At which biaxial strain in the (001) plane does the strain normal to the plane of Cu3AsS4 (Pmn2_1) come to 0.469 %, within 0.090 %? We run PBEsol calculations in VASP 6.6.1 to find out. At present the workflow accepts just the settings -1.5, -0.75, +0.75 and +1.5 %.

At −1.5 %, the first calculation yields 0.935 %.

The current value is too high, and a crystal that is stretched in a plane usually gets thinner across it. The next run therefore uses +0.75 % and returns −0.439 %.

A linear estimate from the last two runs puts the target near −0.74 %. We run the nearest available setting, −0.75 %, and get 0.457 %.

This is within the tolerance, so the search ends.